# Finding the biaxial strain in the (100) plane that gives SrTaNO2 (I4/mcm) a chosen band gap

For SrTaNO2 (I4/mcm), which biaxial strain in the (100) plane gives a band gap of 0.925 eV, within 0.006 eV? We answer this with calculations in the unnamed code, using PBEsol. A run may be requested at 0, +1.5, +3 and +4.5 %, but not at any other setting.

At 0 %, the starting point, the result is 0.824 eV. With the first run already at an end of the range and its value too low, there was just one direction left to go. Moving that way to +1.5 % gave 0.889 eV. Drawing a straight line through the last two results, we expect the target at about +2.3 %. The nearest setting we can use is +3 %. It gives 0.925 eV. The result falls within the tolerance, so no further runs are needed. In all, three runs were made.